Which share of In replaced by Ta gives In (bcc) a density of states near the Fermi level of 0.981 states/eV per atom, within 0.010 states/eV per atom? To find out, we ran PBEsol calculations in Elk 10.4.9 at several settings. We were able to run the calculations at 0, 37.5, 50, 87.5 and 100 %, and at no other settings.

The initial setting is 0 %, and it gives 0.464 states/eV per atom. With the first run at the extreme setting and its value too low, there is no room to move outward. The search proceeds with 37.5 % and obtains 0.856 states/eV per atom.

A straight line through the last two runs reaches the target at about 49 %. The nearest available setting is 50 %, which gives 0.981 states/eV per atom. This is within the tolerance, and the search ends with three runs in total.